Searching crystals that contain cadmium for a given formation energy

Task: search 11 crystals that contain cadmium for a formation energy of -1.0723 eV/atom within 0.0700 eV/atom, running SevenNet-0 in SevenNet 0.13.0 for one candidate at a time. Start from mean nearest-neighbour distance, known for each candidate from earlier calculations.

```
candidate,mean nearest-neighbour distance (Å)
Mg5CdO6 (C2/m),2.1304
ZnCdO2 (P4/mmm),2.2896
MnCdSeS (Cm),2.5087
Mg3Cd3Se2S4 (P3m1),2.5322
Sc2Cd3O6 (R3m),2.1619
MgCd5Se3S3 (P3m1),2.5864
BaCd2P2 (P-3m1),2.8074
ZnCdHg2Te4 (Pmm2),2.7780
ZnIn4CdO8 (F-43m),2.1575
Cd4Hg4SeS7 (Pm),2.5916
Zn5CdO6 (P3m1),2.0143
```

Earlier results for crystals that contain cadmium show that a larger mean nearest-neighbour distance mostly goes with a higher formation energy. This guides the choice.

Calculating Mg5CdO6 first yields a formation energy of -2.4048 eV/atom.

To bring the value up, we choose a larger mean nearest-neighbour distance. Cd4Hg4SeS7 has 2.5916 Å and gives -0.3867 eV/atom.

By a straight line through the last two points, the target needs a mean nearest-neighbour distance near 2.4349 Å. MnCdSeS, with 2.5087 Å, is closest among the rest and yields -0.5466 eV/atom.

A linear estimate places the target at about 2.2362 Å in mean nearest-neighbour distance. Of the remaining crystals, ZnCdO2 (2.2896 Å) is nearest. Result: -1.0984 eV/atom.

The search ends here: this crystal is the one sought, after four runs.